The mean nearest-neighbour distance of Mg3ZnO4 (Pm-3m) as a function of strain along [111] under uniaxial stress

For Mg3ZnO4 (Pm-3m), which strain along [111] under uniaxial stress brings the mean nearest-neighbour distance to 2.109 Å, give or take 0.001 Å? We find out by running PET-MAD-S 1.6 in UPET. Only the settings -1.2, 0, +1.2 and +2.4 % can actually be computed here.

The first run, at +1.2 %, gives 2.115 Å. The current value is too high. From physics, stretching a crystal usually moves its atoms apart, so the search moves on to 0 %. The result is 2.109 Å. This is within the tolerance, and no further runs are needed.